### Sr2ZrRuO6 (P4/mmm): finding the pressure that gives a chosen lattice parameter a

This section determines the pressure at which Sr2ZrRuO6 (P4/mmm) attains a lattice parameter a of 3.98 Å, with a tolerance of 0.01 Å. All runs use MACE-MPA-0 in MACE 0.3.16. The available runs are limited to 0, 4, 8 and 16 GPa.

The first run, at 0 GPa, gives 4.10 Å. At this stage the value is too high. Because pressure usually shortens the lattice parameters, the search moves to 8 GPa. The result is 4.03 Å.

A straight line through the last two runs reaches the target at about 13.7 GPa. The nearest available setting is 16 GPa, and it gives 3.98 Å. This meets the target of 3.98 Å within the tolerance. The search stops after three runs.